Pressure and the minimum direct gap of In2SeS (P3m1)

The task is to find the pressure at which the minimum direct gap of In2SeS (P3m1) reaches 1.20 eV, within 0.02 eV. HSE06@PBE calculations in GPAW 26.7.0 provide the answer. These calculations use structures previously relaxed with PBE+D3(BJ). The setup permits calculations at 0, 1.5, 3 and 6 GPa and at no other settings.

Starting at 0 GPa, the result is 1.16 eV.

Because the first run sits at an end of the range and falls short, the search continues on the one remaining side. Setting 1.5 GPa follows and yields 1.21 eV.

The run at 1.5 GPa returns 1.21 eV, which meets the target of 1.20 eV. We stop after two runs.